# Matching a wanted volume per atom within crystals that contain selenium

One candidate at a time, Stillinger-Weber calculations in LAMMPS give the volume per atom of 12 crystals that contain selenium, until one reaches 32.1 Å³ within 0.3 Å³.

The table below gives the known mean atomic mass of every candidate.

```json
[
  {"candidate": "Zn2Cd4Te4SeS (C2)", "mean atomic mass (u)": 100.15},
  {"candidate": "ZnCd7TeSe3S4 (Pm)", "mean atomic mass (u)": 84.06},
  {"candidate": "Zn2Hg3Se2S3 (R3m)", "mean atomic mass (u)": 98.67},
  {"candidate": "Hg4TeSeS2 (P-4m2)", "mean atomic mass (u)": 134.13},
  {"candidate": "Zn4CdSe2S3 (Cm)", "mean atomic mass (u)": 62.81},
  {"candidate": "CdHg3Te3Se (Cm)", "mean atomic mass (u)": 146.99},
  {"candidate": "Cd10Te3Se5S2 (Pm)", "mean atomic mass (u)": 98.29},
  {"candidate": "ZnCd3Te3Se (R3m)", "mean atomic mass (u)": 108.05},
  {"candidate": "ZnHgSe2 (Pna2_1)", "mean atomic mass (u)": 105.98},
  {"candidate": "Hg5Te3Se2 (R3m)", "mean atomic mass (u)": 154.37},
  {"candidate": "ZnCdSe2 (R3m)", "mean atomic mass (u)": 83.93},
  {"candidate": "ZnCd5Se4S2 (R3)", "mean atomic mass (u)": 83.95}
]
```

Among crystals that contain selenium, a higher mean atomic mass has mostly gone with a larger volume per atom in earlier results, and the search uses this.

Starting with ZnCd7TeSe3S4, we obtain a volume per atom of 26.3 Å³.

To raise the result, we choose CdHg3Te3Se, whose mean atomic mass of 146.99 u is higher. The calculation gives 32.2 Å³.

Its value matches the target of 32.1 Å³ within the tolerance, so this is the crystal the search looked for.